Calculations with FLEUR MaX-R8.1 at the PBEsol level are applied to 13 films that contain copper, one at a time, to find a crystal whose maximum atomic spin moment is 1.634 μB within 0.100 μB. Structural relaxation preceded the calculations and was performed with PBE.

For each of the candidates, the density of states near the Fermi level has already been calculated in earlier work, and these values are collected in the table below.

<table>
<tr><th>candidate</th><th>crystal structure</th><th>film</th><th>DOS within 0.2 eV of the Fermi level (states/eV per atom)</th></tr>
<tr><td>Ni2CuPt(110)</td><td>–</td><td>8 Å, Cu at the surface</td><td>1.54</td></tr>
<tr><td>NiCu(11-20)</td><td>R-3m</td><td>7.5 Å</td><td>1.08</td></tr>
<tr><td>FeNiCu3(001)</td><td>–</td><td>11 Å, Fe at the surface</td><td>0.74</td></tr>
<tr><td>Co2Cu(001)</td><td>C2/m</td><td>11.3 Å</td><td>0.98</td></tr>
<tr><td>Cu2Pd5(001)</td><td>–</td><td>14 Å, Cu at the surface</td><td>1.53</td></tr>
<tr><td>YZr2Cu3(110)</td><td>–</td><td>7 Å, Zr at the surface</td><td>1.46</td></tr>
<tr><td>CuRh(11-20)</td><td>WC type</td><td>8.0 Å</td><td>1.35</td></tr>
<tr><td>Ni3Cu3Pd2(111)</td><td>–</td><td>8 Å, Cu at the surface</td><td>1.27</td></tr>
<tr><td>Al2CoCu(110)</td><td>P4/mmm</td><td>8.2 Å</td><td>0.52</td></tr>
<tr><td>Co3Cu2(0001)</td><td>–</td><td>10 Å, Cu at the surface</td><td>0.85</td></tr>
<tr><td>MnZn2Cu(110)</td><td>P4/mmm</td><td>7.7 Å</td><td>0.62</td></tr>
<tr><td>CoCu(11-20)</td><td>R-3m</td><td>7.5 Å</td><td>1.09</td></tr>
<tr><td>Ni2Cu(111)</td><td>–</td><td>12 Å, Cu at the surface</td><td>1.32</td></tr>
</table>

Earlier results for films that contain copper show that those with a higher density of states near the Fermi level mostly have a smaller maximum atomic spin moment, and this trend guided the choice of candidates.

1. CuRh(11-20) is taken as the first candidate and yields 0.000 μB.
2. Because the last value is too low, Co3Cu2(0001) is chosen next for its lower density of states near the Fermi level of 0.85 states/eV per atom, yielding 1.702 μB.

This crystal is therefore the one that was sought, and the search ended there.